**Picking one of the point defects in crystals that contain scandium by its defect formation energy**

We search 14 point defects in crystals that contain scandium for a defect formation energy of 3.29 eV. The tolerance is 0.40 eV. Candidates are calculated one at a time with PBEsol in VASP. The following table lists the outward shift of the neighbours of the candidates. All values come from earlier calculations.

```
candidate  crystal structure                                                       defect  mean outward shift of neighbours (Å)
Sc6InN7                 R-3m                    N vacancy (site 3 of 4), cell of 41 atoms                                   0.1
Sc3InN4               I4/mmm                   Sc vacancy (site 1 of 2), cell of 31 atoms                                   0.1
ScCuSi                 P-62m  Cu-on-Si antisite (next to 3 Cu and 6 Sc), cell of 27 atoms                                   0.0
MgScGaO4                Imma                                 Ga vacancy, cell of 27 atoms                                   0.3
ScAl3             Cu3Au type                          Sc-on-Al antisite, cell of 32 atoms                                   0.0
Sc2CdO4               spinel                          Sc-on-Cd antisite, cell of 28 atoms                                  -0.2
Sc5Si3              P6_3/mcm                                 Si vacancy, cell of 31 atoms                                   0.0
Sc3C2F                 P-3m1                                  C vacancy, cell of 23 atoms                                   0.1
Sr2ScVO6                I4/m                    O vacancy (6-fold site), cell of 29 atoms                                   0.2
Y2ScAlO6                 R-3                                 Sc vacancy, cell of 39 atoms                                   0.1
YScAl2N4                P2/m                           Al-on-Y antisite, cell of 32 atoms                                  -0.1
Sc2CS                    R3m                                  C vacancy, cell of 27 atoms                                   0.1
Y3Sc2InN6               P2/m                    Y vacancy (site 1 of 2), cell of 23 atoms                                   0.1
Sc3Ga2N5                C2/m                    N vacancy (site 3 of 3), cell of 29 atoms                                   0.0
```

The trend holds within point defects in crystals that contain scandium. Earlier results link a larger outward shift of the neighbours to a higher defect formation energy in most cases. So the outward shift of the neighbours guides the choice. Starting with the Sc-on-Al antisite in ScAl3, we obtain 0.05 eV. The last result is too low. So the next candidate has a larger outward shift of the neighbours: the N vacancy in Sc6InN7, at 0.1 Å. It gives 3.48 eV. This is the crystal we were looking for. Its result matches the target, 3.29 eV.